The question here is at which biaxial strain in the (100) plane the volume per atom of BaCaTi2O6 (Pmm2) reaches 12.598 Å³, within 0.040 Å³, and we answer it with HSE06 calculations in the unnamed code. Runs are only possible at the following settings: -2.4, -1.2, 0, +1.2 and +2.4 %.

Starting from -1.2 %, the result is 11.975 Å³. Our current value is too low. Physics points the way here: stretching a crystal usually gives it more volume. Following that, we moved to +1.2 % and obtained 12.377 Å³. A straight line through the last two runs reaches the target at about +2.5 %. The nearest available setting is +2.4 %, and it gives 12.580 Å³. With that, the result sits within the tolerance of the target, and the search closes after three runs.